This memo records a search for the share of In replaced by Cd at which InSb (wurtzite) reaches a lattice parameter a of 4.6733 Å, give or take 0.0006 Å. All runs use SevenNet-0 in SevenNet 0.13.0. Runs are available only at 0, 4.17, 6.25 and 12.5 %.

Starting point: 0 %, with a result of 4.6790 Å.

The first run was at the end of the setting range, and its value was too high. With only one direction left, I moved to 6.25 %, which gave 4.6733 Å.

That is within tolerance, so I stopped there.